The aim is to find the biaxial strain in the (0001) plane at which Si7SnC8 (R3m) has a minimum direct gap of 2.275 eV (tolerance 0.010 eV). Calculations were run with PBEsol in VASP 6.6.1. The available settings are limited to -1, 0, +1 and +2 %.

Starting at +1 %, the value obtained is 2.353 eV.
This is too high, and a single run does not show which direction to take, so a second run is made at +2 %. It gives 2.412 eV.
A straight line through the last two runs reaches the target at about -0.3 %. The nearest available setting is 0 %, which gives 2.275 eV.
The value is accepted, being within the tolerance, and the search ends.

Below is a complete list of the runs described in this section, in chronological order.

```
strain (%),minimum direct gap (eV)
1,2.353
2,2.412
0,2.275
```